I want the effective hole mass of ZrSiC2 (P6_3mc) to come to 0.80 mₑ, within 0.01 mₑ, and I search for the strain along [0001] under uniaxial stress that achieves this with r2SCAN calculations in the unnamed plane-wave code. I can only run the calculations at -2.25, -1.5, -0.75 and 0 %, so the answer must be picked from these settings.

I begin with −0.75 %, which yields 0.74 mₑ.

The value is below the target. With a single run I cannot tell the direction, so I try 0 % next and get 0.72 mₑ.

Wrong direction. I therefore try −1.5 % on the opposite side, which gives 0.77 mₑ.

A straight line through the last two runs reaches the target at about −2.40 %. The nearest setting available is −2.25 %, and it gives 0.80 mₑ.

This is within the tolerance of the target, so I stop here after four runs.